## Finding the thickness of a film with (11-20) faces that gives Nb2CN (R-3m) a target work function

At which thickness of a film with (11-20) faces does the work function of Nb2CN (R-3m) come to 3.806 eV, within 0.001 eV? Calculations with PBEsol in VASP answer the question. Runs exist only at the following settings: 4.7, 6.3, 7.8 and 9.4 Å.

The first run, at 6.3 Å, gives 3.856 eV. Since the value is too high and one run gives no direction, the next run goes to 9.4 Å. It returns 3.804 eV. Since the results at 6.3 Å and 9.4 Å bracket the target, we run at 7.8 Å, which lies in between, and obtain 3.806 eV. The target, 3.806 eV, is reached within the tolerance, and the search stops.